## The pressure at which Nb3Pt (Pm-3n) reaches a given maximum zone-centre phonon frequency without LO shift

For Nb3Pt (Pm-3n), which pressure gives a maximum zone-centre phonon frequency without LO shift of 310.4 cm⁻¹, within 0.9 cm⁻¹? Each run is a PET-OMat-S calculation in UPET 0.3.1. Only the following settings are available: 0, 2, 4, 6 and 8 GPa.

At 0 GPa, the first run gives 293.1 cm⁻¹. The first run used a setting at one end of the range. Its result was too low. Only settings on one side remain. The next run uses 2 GPa and gives 297.8 cm⁻¹. By a linear estimate the target lies near 7.4 GPa. The nearest setting available is 8 GPa. Result: 310.6 cm⁻¹. The result is close enough to the target 310.4 cm⁻¹. No further run is needed.